Finding a crystal with a set band gap among crystals that contain arsenic

The task is to find which of 11 crystals that contain arsenic has a band gap of 1.34 eV, within 0.05 eV. The band gap is calculated one candidate at a time with SCAN in GPAW. The structures were not relaxed with the same method. That step had been done with PBEsol beforehand.

What we did know from the start is the mean atomic mass of each crystal:

```
candidate   structure  mean atomic mass (u)
AlIn4SbAs4        I-4                  90.8
In2AsP         Pmn2_1                  83.9
In2SbAs         P-4m2                 106.6
Al3SbAs2        I-4m2                  58.8
Mg3As2          P-3m1                  44.6
AlInSbAs         Pmm2                  84.6
GaTlAsP           R3m                  95.0
Al4Sb3As         P3m1                  68.5
AlIn2SbAs2       P3m1                  88.0
GaInAsP           R3m                  72.6
Ga5InAs6         P3m1                  76.1
```

A helpful pattern from earlier work on crystals that contain arsenic is that those with a higher mean atomic mass mostly have a smaller band gap. We can use that to decide which candidate to try. The search begins with AlIn2SbAs2. Its band gap is 0.00 eV. That is too low, so the next candidate should have a lower mean atomic mass: Mg3As2, with a mean atomic mass of 44.6 u. It gives 1.33 eV. At 1.33 eV, the result for Mg3As2 is within the tolerance, and the search stops after two runs.